The goal is to find, among 9 crystals that contain platinum, a crystal whose maximum zone-centre phonon frequency without LO shift is 166.67 cm⁻¹ to within 5.00 cm⁻¹. The maximum zone-centre phonon frequency without LO shift was computed with MACE-MPA-0 in MACE 0.3.16, candidate by candidate.

These are the candidates, along with their mean atomic mass, which is already known:

| candidate | structure | mean atomic mass (u) |
|---|---|---|
| MnFeNi4Pt2 | C2/m | 91.96 |
| GaCo2Pt2Ge | P-6m2 | 108.40 |
| MnFePd9Pt | P3m1 | 105.30 |
| FeCoPt | I4mm | 103.29 |
| MnFeNiPt | Pmmm | 91.14 |
| MnPtBi | P4_2/mmc | 153.00 |
| PtIrGe2 | Pmn2_1 | 133.14 |
| Pt2Mo | I4/mmm | 162.04 |
| PdPt3SiGe | Pmma | 132.06 |

What helps here is that, in earlier results for crystals that contain platinum, a higher mean atomic mass has mostly come with a lower maximum zone-centre phonon frequency without LO shift. So the mean atomic mass can guide which one to check.

The first calculation is for MnFeNiPt. It gives 260.61 cm⁻¹. Since the result is above the target, I picked a crystal with a higher mean atomic mass, PtIrGe2 with 133.14 u, and got 243.03 cm⁻¹. That's above the target. Next is Pt2Mo, whose mean atomic mass is higher at 162.04 u, and it gives 151.88 cm⁻¹. Going by a straight line through the last two results, the target sits at roughly 157.35 u in mean atomic mass. Next is MnPtBi (153.00 u), the closest match left, at 159.20 cm⁻¹. After four runs, I have to report that the search came up empty. The results and the search rule both point to a mean atomic mass somewhere between 133.14 u and 153.00 u, and there's no untried candidate in that interval. MnPtBi's value of 159.20 cm⁻¹ was the nearest we got.